Which of 12 crystals that contain selenium has a band gap of 0.595 eV, within 0.050 eV? The band gap is calculated with PBEsol in Elk 10.4.9, one candidate at a time. Structures had been relaxed with PBE before these calculations.

Each candidate's mean atomic mass, known beforehand, is given below.

```
candidate      structure  mean atomic mass (u)
CeSeO       half-Heusler                 78.36
Cd5Te3Se2          I-4m2                110.28
GaCd2CuSe4         I-42m                 84.25
Pb2SeS              R-3m                131.36
LaSe           rock salt                108.94
HgSe            wurtzite                139.78
Zn3Te2Se            P3m1                 88.39
MgHgSe2             P3m1                 95.71
Cd2SeS             P-4m2                 83.96
Zn2SeS              P3m1                 60.45
Hg3Te2Se            P3m1                155.99
SrSe           rock salt                 83.30
```

Earlier results for crystals that contain selenium suggest that a higher mean atomic mass usually comes with a smaller band gap. The search uses this.

Starting with HgSe gives 0.000 eV. Since the value is too low, Cd5Te3Se2 is tried next for its lower mean atomic mass of 110.28 u. It gives 0.316 eV. A straight line through the last two results puts the target at a mean atomic mass of about 84.23 u. GaCd2CuSe4 comes nearest among those left, at 84.25 u, and gives 0.000 eV. The result of GaCd2CuSe4 is further from the target, not closer. So more than the mean atomic mass is at work. The search goes on. Since the value is too low, Zn2SeS is tried next for its lower mean atomic mass of 60.45 u. It gives 1.268 eV. By a straight line through the two latest results, the target lies near a mean atomic mass of 73.08 u. CeSeO, at 78.36 u, is nearest and gives 0.949 eV. Since the value is too high, Cd2SeS is tried next for its higher mean atomic mass of 83.96 u. It gives 0.572 eV. A match. Search finished after six runs.